# Crystals of space group Cm: selection by minimum direct gap

Among 14 crystals of space group Cm, a crystal is sought whose minimum direct gap equals 0.697 eV, within 0.100 eV. Each candidate is calculated in turn with r2SCAN+D3(BJ)-ATM in the unnamed code. Values of the volume per atom, taken from earlier calculations, are shown for every candidate in the table.

```
candidate     volume per atom (Å³)
GaIn3Se4                      28.5
Al2InSb3                      30.9
Al2GaInTeSe3                  27.7
CaMg2ZnCd2O6                  14.0
AlGaIn4As6                    26.1
Al7AsP6                       20.7
AlGa4InN6                     11.8
B6PN5                          6.8
ZrHfTi2O8                     13.2
Ga2SiGeO7                     10.9
ScAlGa4N6                     11.6
WMo3S8                        18.1
Ga7AsP6                       20.4
Sc2AlGaN4                     10.1
```

Among crystals of space group Cm, a larger volume per atom has mostly gone with a smaller minimum direct gap in earlier results. The choice of candidate follows this.

1. First in line is AlGa4InN6. Its calculated minimum direct gap is 2.150 eV.
2. Because the last result is too high, AlGaIn4As6 is chosen next for its larger volume per atom, 26.1 Å³. It yields 0.573 eV.
3. This is too low, so a crystal with a smaller volume per atom comes next: Al7AsP6, whose volume per atom is 20.7 Å³. It gives 2.131 eV.

The search ended without a match. Based on the results gathered and the rule that guided the search, the wanted crystal was expected to have a volume per atom between 20.7 Å³ and 26.1 Å³, yet none of the untried candidates fell within that range. The closest result was that of AlGaIn4As6, at 0.573 eV.